At which biaxial strain in the (0001) plane does SiGe (P6_3mc) have a volume per atom of 21.39 Å³? A deviation of up to 0.08 Å³ is accepted. The search uses PET-OMat-S calculations run in UPET. Runs are possible only at the following settings: -4.5, -3, -1.5 and 0 %.

Run 1: -3 %. Result: 20.88 Å³.

The last result was too low. It follows from physics that stretching a crystal usually gives it more volume. The search accordingly proceeds to 0 %. The run gives 21.96 Å³.

Drawing a straight line through the last two runs puts the target at about -1.6 %. The run is made at -1.5 %, as close as possible. It gives 21.41 Å³.

The condition is fulfilled. No further runs are needed.